For ZrTiO4 (Pmn2_1), we search for the biaxial strain in the (010) plane that yields a volume per atom of 19.42 Å³, allowing a deviation of 0.03 Å³. Each trial is a calculation with rigid-ion Morse in LAMMPS. For this question we are restricted to runs at -1.6, -0.8, 0, +0.8 and +1.6 %.

A first calculation at 0 % returns 19.29 Å³.

The result up to this point is too low. It is known that stretching a crystal usually gives it more volume, so the setting has to be shifted accordingly, and with +0.8 % the calculation gives 19.44 Å³.

That is within the tolerance around the target of 19.42 Å³, which brings the search to an end.